The question here concerns CaTiO3 (I4/mcm): for what biaxial strain in the (001) plane is its mean nearest-neighbour distance equal to 2.033 Å, within 0.002 Å? I address it with PET-OMat-S, as implemented in UPET 0.3.1. The available data are limited to the settings -4.5, -3, -1.5 and 0 %.

A first calculation at 0 % yields 2.060 Å.
It is known that stretching a crystal usually moves its atoms apart. With the current value too high, this points me towards -1.5 %, where the result is 2.049 Å.
A straight line through the last two runs reaches the target at about -3.7 %. The nearest available setting is -3 %, and there I obtain 2.037 Å.
The last step went in the right direction but not far enough, so I moved further, to -4.5 %. This gives 2.027 Å.
Between -4.5 % and -3 %, which are adjacent among the available settings, the result passes through 2.033 Å, but neither setting gives a value within the tolerance. I therefore report -3 % as the closest, with 2.037 Å. Linear interpolation places the target at about -3.6 %.